Our goal here: a mean nearest-neighbour distance of 1.810 Å for TiWO5 (Pmn2_1), within 0.001 Å, by choosing the right strain along [010] under uniaxial stress. All runs are done with PBE in the unnamed plane-wave code. You can pick from -2, -1, 0, +1 and +2 %, and no other settings are possible for the runs.

At +1 %, our first calculation gives 1.803 Å. Too low so far. To see which way the value moves, we try 0 % and get 1.807 Å. A straight line through the last two runs reaches the target at about -0.8 %. The nearest setting available is -1 %, which gives 1.810 Å. This value is close enough to the target, and we stop after three runs.